# Adjusting share of Se replaced by S to reach a chosen lattice parameter c in Zn4HgTe2Se3 (R3m)

The question was at which share of Se replaced by S the lattice parameter c of Zn4HgTe2Se3 (R3m) came to 51.782 Å, within 0.060 Å. This was answered by Stillinger-Weber calculations in LAMMPS. Settings available for the runs: 0, 33.3, 66.7, 83.3 and 100 %. Nothing in between could be run.

The series began at 66.7 %, with a result of 51.402 Å. Since the value was too low and one run gave no direction, the next run was placed at 100 %. Result: 50.394 Å. Since the last step had gone the wrong way, a run on the other side, at 33.3 %, was made next. It gave 51.749 Å. The result lay within the tolerance, so the search stopped there.